### GaInP2 (Pmn2_1): reaching a target volume per atom by varying the biaxial strain in the (001) plane

The question here is at which biaxial strain in the (001) plane the volume per atom of GaInP2 (Pmn2_1) reaches 23.139 Å³, within 0.030 Å³. Calculations with PBE in the unnamed plane-wave code answer it. One thing to be aware of is that the setting cannot be varied freely. Runs are possible at -2.25, -1.5, -0.75 and 0 % and at no other values.

Starting at 0 %, the value is 23.517 Å³. The current result is too high, and stretching a crystal usually gives it more volume. Putting those two together, the next setting to try was −0.75 %. It gave 23.329 Å³. A linear estimate from the last two runs suggests −1.51 %. I ran the nearest available setting, −1.5 %, and got 23.138 Å³. Since this is within the tolerance, the search is finished, with three runs in total.

Below are all the runs described above, listed in the order I made them.

| strain (%) | volume per atom (Å³) |
|---|---|
| 0 | 23.517 |
| −0.75 | 23.329 |
| −1.5 | 23.138 |